Task: find which of 17 crystals of four elements has a formation energy of -2.65 eV/atom, within 0.10 eV/atom. Formation energy is calculated one candidate at a time with PBEsol in VASP. Earlier calculations provide the following mean nearest-neighbour distances for the candidates.

| candidate | structure | mean nearest-neighbour distance (Å) |
|---|---|---|
| Cs2Cd2I5Br | I4/mmm | 3.12 |
| HfTiAl4O10 | Amm2 | 1.87 |
| Mg2Cd4SeS5 | P3m1 | 2.50 |
| Hf2Ti3CrN6 | P-6 | 2.03 |
| Ba2FeCoO6 | Fm-3m | 2.10 |
| Mg2ZrHfO6 | Fm-3m | 2.19 |
| LiAg2BrCl2 | P3m1 | 2.68 |
| LiMoSO | R3m | 2.13 |
| BaZnGeSb2 | P-6m2 | 2.86 |
| PdPt3Se4S4 | P-1 | 2.29 |
| YAlBi2O6 | P4/mmm | 2.10 |
| Hf2GeSnO8 | Cmm2 | 1.98 |
| Mg3Zn4CdO8 | R-3m | 2.13 |
| Ga2In3AsP4 | Imm2 | 2.46 |
| HfTi2MoSi4 | Pmm2 | 2.57 |
| HfNb2CN2 | Immm | 2.20 |
| ZrHfRe2W2 | Imm2 | 2.79 |

Earlier results for crystals of four elements show that those with a larger mean nearest-neighbour distance mostly have a higher formation energy. This guides the choice of the next candidate. Ga2In3AsP4 is calculated first and gives -0.25 eV/atom. The result is above target. Next is Hf2GeSnO8, with a smaller mean nearest-neighbour distance of 1.98 Å, giving -2.65 eV/atom. With this result inside the tolerance, this crystal is the answer. The search ends.